I searched 8 films with (010) faces for one with an ionisation energy of 5.51 eV, allowing 0.09 eV either way. The ionisation energy of each candidate came from a separate LAK calculation in VASP. For the crystal structures, a relaxation with another method, PBEsol, was done first. From earlier calculations, the band gap of each candidate is already known:

| candidate | crystal structure | film | band gap (eV) |
|---|---|---|---|
| MgZn2CdTe4(010) | Cm | 6.6 Å | 2.10 |
| Al2GaSbP2(010) | – | 12 Å, Sb at the surface | 0.52 |
| SrCl2(010) | – | 13 Å, Cl at the surface | 5.60 |
| Ga2InSb2P(010) | Imm2 | 8.6 Å | 0.45 |
| ZrHfO4(010) | Pmmn | 3.6 Å | 4.21 |
| HfO2(010) | P2_1/c | 10.3 Å | 2.02 |
| AlGa2Sb2As(010) | Imm2 | 8.5 Å | 0.99 |
| PdSeS(010) | P2_1/c | 5.8 Å | 0.73 |

Among films with (010) faces, a larger band gap has mostly gone with a higher ionisation energy in earlier results. I used that to guide the choice.

The first candidate is ZrHfO4(010), and its ionisation energy comes out at 6.45 eV. That is too high, so the next candidate should have a smaller band gap: MgZn2CdTe4(010), with a band gap of 2.10 eV. It gives 5.50 eV. This crystal is the answer, since its result is within the tolerance of the target.